Worked exercise: searching crystals of space group P4/mmm that contain oxygen for a given longitudinal speed of sound

Problem: among 12 crystals of space group P4/mmm that contain oxygen, find one with a longitudinal speed of sound within 0.08 km/s of 5.87 km/s. Method: PBEsol, in VASP, calculating one candidate after another.

The following table gives the known mean atomic mass of each candidate.

| candidate | mean atomic mass (u) |
|---|---|
| CsLiNb2O6 | 42.17 |
| Ba2HfTiO6 | 59.70 |
| BaMgO2 | 48.41 |
| Sr2LiAuO4 | 55.39 |
| Zr2CO | 52.61 |
| Sr2TiNbO6 | 41.20 |
| CsNaNb2O6 | 43.77 |
| SrFeO2 | 43.87 |
| Sr2ScTaO6 | 49.71 |
| CsKNb2O6 | 45.38 |
| BaHf2PbO6 | 79.75 |
| Na2TaNbO6 | 41.58 |

For crystals of space group P4/mmm that contain oxygen, earlier results suggest that the longitudinal speed of sound tends to be lower when the mean atomic mass is higher. We let this guide the search.

Starting with Na2TaNbO6, we find a longitudinal speed of sound of 7.90 km/s.

Since the value is too high, we look for a higher mean atomic mass. Ba2HfTiO6, at 59.70 u, gives 6.63 km/s.

Too high. We therefore choose BaHf2PbO6, whose mean atomic mass is higher (79.75 u), and find 5.73 km/s.

After three runs, the search ends without finding the crystal. The rule we followed and the values already computed point to a mean atomic mass somewhere between 59.70 u and 79.75 u. None of the remaining candidates lies in that window. Of all the results, that of BaHf2PbO6 came closest, at 5.73 km/s.